Which biaxial strain in its plane gives Ga4TeSeS2 (single layer) a film height of 4.814 Å? A deviation of up to 0.008 Å is accepted. The film height is calculated with PBEsol in GPAW. Only 0, +1, +2 and +4 % are open to calculation.

Start at 0 %. This gives 4.898 Å. The result is too high, and the first run sat at the edge of the range. So only one direction is left. Running +2 % gives 4.816 Å. This meets the target, 4.814 Å, within the tolerance. The search took two runs.